We want to find the biaxial strain in the (001) plane at which AlIn2N3 (Cmc2_1) has a volume per atom of 14.40 Å³, allowing a tolerance of 0.03 Å³. The calculations use PBE in VASP. The calculations are restricted to the following settings: 0, +1, +2 and +3 %.

Starting at 0 %, we obtain 14.03 Å³. With the value too low, the choice of the next setting follows from the fact that stretching a crystal usually gives it more volume. Accordingly, +2 % is tried next, and it yields 14.40 Å³. This is within the tolerance, and the search ends with two runs in total.